Calculations with PET-OMAD-S in UPET 0.3.1 are used, one candidate at a time, to find which of 15 indium-doped crystals has a change in volume per atom of −0.8 % to within 0.1 %. From earlier calculations, the distance to the site's neighbours is available for every candidate. These values appear in the table that follows.

| candidate | crystal structure | defect | mean distance to neighbours (Å) |
|---|---|---|---|
| CaGaAgSb2 | P3m1 | In-doped, cell of 30 atoms | 3.49 |
| GeSiC2 | R3m | In-doped, cell of 28 atoms | 2.19 |
| Si5Ge5SnC | Pm | In-doped, cell of 24 atoms | 2.52 |
| IrSn2 | fluorite | In-doped, cell of 24 atoms | 2.78 |
| CuAg5Sn2 | Pm | In-doped, cell of 32 atoms | 2.90 |
| RbBi2 | cubic Laves | In-doped, cell of 24 atoms | 3.27 |
| MgZnO2 | P3m1 | In-doped, cell of 36 atoms | 2.10 |
| Si5Ge7 | P3m1 | In-doped, cell of 36 atoms | 2.54 |
| Si6GeC5 | Pmm2 | In-doped, cell of 48 atoms | 2.18 |
| Zn2CdO3 | P3m1 | In-doped, cell of 24 atoms | 2.09 |
| PdPtGe | Pm | In-doped, cell of 27 atoms | 2.73 |
| ZnO | zinc blende | In-doped, cell of 32 atoms | 2.09 |
| Ge3Sn3N8 | Pm | In-doped, cell of 28 atoms | 2.08 |
| MgMoN2 | P6_3/mmc | In-doped, cell of 32 atoms | 2.21 |
| PdPtSi2 | P2_1/m | In-doped, −3% biaxial strain in the (010) plane, cell of 32 atoms | 2.71 |

Within indium-doped crystals, earlier results show that the change in volume per atom is mostly smaller where the distance to the site's neighbours is larger. This tendency guides the selection.

1. A first calculation for In-doped Si5Ge5SnC yields 2.7 %.
2. With the value too high, In-doped RbBi2 follows, having a larger distance to the site's neighbours of 3.27 Å. It gives −0.8 %.

The tolerance is satisfied, which identifies this crystal as the one the search was looking for.